## Tuning the volume per atom of W (bcc) by pressure

Search over pressure for W (bcc). Goal: volume per atom = 15.27 Å³ within 0.05 Å³. Runs: PBE, VASP. Runs are available only at 0, 5, 10 and 20 GPa.

Run 1, at 5 GPa: 15.92 Å³.

Because pressure lowers the volume per atom, a value that is too high calls for a step toward 10 GPa. Run at 10 GPa: 15.68 Å³.

Estimate by straight line: 18.5 GPa. Next run at 20 GPa: 15.26 Å³.

This is within the tolerance around the target of 15.27 Å³, so the search ends here after three runs.